Take LaLuO3 (P3m1). Which pressure gives it a lattice parameter a of 3.687 Å, to within 0.004 Å? We'll find out by running PBEsol in SIESTA. Runs are possible at 0, 4, 8 and 16 GPa. That's the full list.

The first run is at 8 GPa, and it gives 3.719 Å. Right now we are too high. Here is the physics: pressure usually shortens the lattice parameters. That points to 16 GPa. The result is 3.688 Å. That is inside the tolerance. We end the search after two runs.